## Picking one of the crystals that contain vanadium by its transverse speed of sound

To find which of 11 crystals that contain vanadium had a transverse speed of sound of 2.192 km/s (tolerance 0.100 km/s), I calculated the transverse speed of sound candidate by candidate using UPET 0.3.1 with PET-OMAD-S.

Each candidate's mean atomic mass was known in advance and is given here.

```
candidate     structure  mean atomic mass (u)
VW3                Cmmm                 150.6
TiVCN            P4/mmm                  31.2
VW                Fd-3m                 117.4
VWSi2C4            P3m1                  42.4
Ti2VC3             Immm                  30.5
V2ZnCdO7           C2/m                  35.6
NbVN2              Pmm2                  43.0
TiVW2S8            Cmm2                  60.2
VRuSi      half-Heusler                  60.0
Ti2VCN2          I4/mmm                  31.1
VW3N4             P-6m2                  82.3
```

In earlier results for crystals that contain vanadium, the transverse speed of sound was mostly lower when the mean atomic mass was higher, which I used to pick the next candidate.

The search began with TiVCN, for which I got 5.380 km/s.

That was too high, so I took a crystal with a higher mean atomic mass next: VW, with a mean atomic mass of 117.4 u. It gave 2.182 km/s.

That was within the tolerance of the target, so this crystal was the one I was looking for.